**Matching of a target bulk modulus within a set of crystals that contain carbon**

A bulk modulus of 70 GPa, within 9 GPa, is sought among 9 crystals that contain carbon. For this purpose, the candidates are calculated individually with UPET at the PET-OMat-S level.

Values of formation energy from earlier calculations are given below for all candidates.

| candidate | formation energy (eV/atom) |
|---|---|
| Ge4Sn5C (Imm2) | 0.263 |
| Mg3ZnC4N8 (R-3m) | -0.554 |
| TaV2WC4 (C2/m) | -0.338 |
| HfTaC2 (P-4m2) | -0.273 |
| TiAlC2 (R-3m) | -0.106 |
| VMoC2 (P3m1) | -0.189 |
| Ge7C (P-43m) | 0.294 |
| In2Co6CN (Fm-3m) | -0.041 |
| ZrSiC2 (R3m) | 0.032 |

Candidates were chosen with reference to earlier results for crystals that contain carbon, which show that a higher formation energy mostly goes with a lower bulk modulus.

For In2Co6CN, the first candidate, the bulk modulus is calculated to be 193 GPa. Since the value is too high, the search moves to a higher formation energy. For Ge7C, with 0.294 eV/atom, 70 GPa is obtained. This is within the tolerance of the target, 70 GPa, and this crystal is therefore identified as the one sought. The search ended after two runs.